**Determination of the pressure yielding a specified volume per atom for CuAgCl2 (R3m)**

Calculations with AM05 in VASP 6.6.1 were used to find the pressure at which CuAgCl2 (R3m) attains a volume per atom of 21.08 Å³, within 0.10 Å³. Calculations can be performed only at the following settings: 0, 1.5, 3 and 6 GPa.

At 0 GPa, the first calculation yielded 21.83 Å³.

Because pressure lowers the volume per atom, a value that is too high indicates on which side the next setting should lie. Accordingly, 1.5 GPa was tried, with a result of 21.07 Å³. This lies within the tolerance, and the search was ended after two runs.